### Adjusting share of Al replaced by In to reach a target bulk modulus in AlSiCN (P3m1)

The question is at which share of Al replaced by In the bulk modulus of AlSiCN (P3m1) reaches 203 GPa, within 2 GPa. We answer it with r2SCAN calculations in VASP 6.6.1. For this question, the choice is limited to 0, 33.3, 66.7 and 100 %, since those are the only settings at which runs are possible.

Run 1 is at 66.7 % and yields 190 GPa. That is too low, and a single run does not tell us which way to move. A second run at 100 % gives 176 GPa. A linear estimate from the last two runs puts the target near 36 %. We run at 33.3 %, the closest available setting, and get 204 GPa. This falls inside the tolerance, so no further runs are needed. In total the search took three runs.